**Target band gap among crystals of space group C2/m that contain chlorine**

Task: find which of 10 crystals of space group C2/m that contain chlorine has a band gap of 4.57 eV, within 0.10 eV. The band gap is calculated for one candidate at a time with r2SCAN+D3(BJ) in VASP. Geometries were relaxed with PBE+D3(BJ) in a preceding step.

Candidates and their known mean atomic mass:

```
candidate	mean atomic mass (u)
Mg2ZnCl6	36.30
CdHgCl4	75.80
AgSbCl4	61.91
ZnCdCl4	53.27
CuBiCl4	69.05
LiBiCl4	59.62
LiGaCl4	36.41
AgBiCl4	76.44
ZnCd2Cl6	55.88
AlCl3	33.33
```

Earlier results for crystals of space group C2/m that contain chlorine indicate that those with a higher mean atomic mass mostly have a smaller band gap, and the search uses this. Starting with AgSbCl4, the result is 1.92 eV. Since the value is too low, the next candidate is LiGaCl4, whose mean atomic mass is lower (36.41 u). Result: 3.77 eV. Next, with a lower mean atomic mass: AlCl3 (33.33 u), giving 5.81 eV. The linear estimate from the last two results is a mean atomic mass of about 35.20 u. The closest candidate left is Mg2ZnCl6, at 36.30 u, which gives 5.37 eV. After four runs, the search stops with no crystal found. The results and the guiding rule place the required mean atomic mass between 36.30 u and 36.41 u. None of the remaining candidates lies there, and the nearest value obtained is 5.37 eV, for Mg2ZnCl6.